To find which of 10 crystals of four elements reaches an effective electron mass of 0.267 mₑ within 0.030 mₑ, the candidates are calculated in turn with PBE in GPAW 26.7.0.

Earlier calculations provide the band gap for every candidate, as shown in the following table.

| candidate | band gap (eV) |
|---|---|
| Al2AsPO8 (I-4) | 4.5 |
| BaSrMg4Sb4 (P-3m1) | 0.9 |
| MgZn5Cd2Te8 (P3m1) | 0.9 |
| Li4Zn4As3P (P-43m) | 0.8 |
| Mg2BeSeS2 (P3m1) | 2.5 |
| MgCdGe2P4 (I-4) | 1.2 |
| Na2P2Te3S3 (Cm) | 1.0 |
| Cs4LiAgBi2 (Amm2) | 0.6 |
| Ba2LaTaO6 (R-3) | 3.7 |
| LaAl2BiO6 (R32) | 2.6 |

Among crystals of four elements, a larger band gap has mostly gone with a larger effective electron mass in earlier results. This trend guides the choice of candidates. The first candidate is MgZn5Cd2Te8, with a calculated effective electron mass of 0.084 mₑ. Since the value is too low, a candidate with a larger band gap is chosen next. This is MgCdGe2P4, whose band gap is 1.2 eV, and its result is 0.117 mₑ. The last two results, joined by a straight line, meet the target at a band gap of about 2.6 eV. Of the remaining crystals, LaAl2BiO6 (2.6 eV) is closest. It gives 0.330 mₑ. From the last two points, a straight line predicts a band gap of roughly 2.2 eV. The nearest remaining crystal is Mg2BeSeS2, with 2.5 eV. It yields 0.260 mₑ. The search is complete after four runs, because this crystal matches the target within the tolerance.